## Formation energy among crystals that contain gallium

The task is to find a crystal with a formation energy of -1.038 eV/atom, within 0.040 eV/atom, among 11 crystals that contain gallium. The formation energy of each candidate is computed separately with PET-OMat-S+D3(BJ) in UPET. The candidates and their known mean atomic masses:

```
candidate           mean atomic mass (u)
Ga4B2Sb3As3 (P3m1)                 74.21
GaTlS2 (P-6m2)                     84.56
Al2GaInSb2As2 (Pm)                 78.98
GaSb (zinc blende)                 95.74
Al2GaSb2As (P3m1)                  73.69
GaInN2 (P3m1)                      53.14
GaIn4AsP4 (Cm)                     72.78
Sc3Ga2InN6 (C2)                    39.43
GaIn3SeS3 (Pm)                     73.67
Al2GaSbAs2 (P3m1)                  65.88
ScAl2Ga2N5 (P-1)                   30.84
```

For crystals that contain gallium, earlier results indicate that the formation energy is mostly higher where the mean atomic mass is higher. The choice of candidates follows this trend. The first run concerns Al2GaSbAs2 and gives -0.229 eV/atom. This result is too high. A crystal with a lower mean atomic mass is tried next. That is ScAl2Ga2N5, with a mean atomic mass of 30.84 u. It gives -1.023 eV/atom. This crystal is the one sought, and the search ends.